**Adjustment of the volume per atom of TiC (rock salt) through the isotropic strain**

Calculations with PBEsol, performed in the unnamed plane-wave code, are used to find the isotropic strain that brings the volume per atom of TiC (rock salt) to 10.07 Å³ within 0.09 Å³. The set of settings for which runs are possible is limited to -5.76, -1.24, 0, +1.45 and +5.04 %.

The initial run is performed at 0 % and gives 9.89 Å³. The last value was found to be too low. This points to the side of +1.45 %, because a stretched lattice has more volume per atom, and a value of 10.33 Å³ was obtained with that setting. Neither 0 % nor +1.45 % gives a result within the tolerance of the target, although these neighbouring settings bracket 10.07 Å³. The closest result is that of 0 %, 9.89 Å³. By linear interpolation, the target would be reached at about +0.6 %.